Searching crystals of space group R32 for a target band gap

We look for a crystal with a band gap of 2.667 eV, give or take 0.300 eV, among 12 crystals of space group R32. Each candidate is calculated in turn with GLLB-SC in GPAW. All structures used here were first relaxed with PBE.

Each candidate's mean atomic mass is already available and is shown in the table.

| candidate | mean atomic mass (u) |
|---|---|
| SiO2 | 20.0 |
| CsBe2BO3F2 | 27.5 |
| GeO2 | 34.9 |
| SnO2 | 50.2 |
| AlGaO3 | 28.9 |
| NaNO3 | 17.0 |
| CO2 | 14.7 |
| SrSc2SnO6 | 39.2 |
| SrGeO3 | 41.6 |
| AlBiO3 | 56.8 |
| BaZrAl2O6 | 37.9 |
| SnPbO3 | 74.8 |

In crystals of space group R32, as earlier results show, the band gap mostly decreases as the mean atomic mass becomes higher. This served as our guide in the search.

The first candidate is SnO2, and its band gap comes out as 4.821 eV. Too high, so we move to a higher mean atomic mass. The candidate AlBiO3 has 56.8 u and gives 2.682 eV. This crystal therefore meets the requirement, which completes the search after two runs.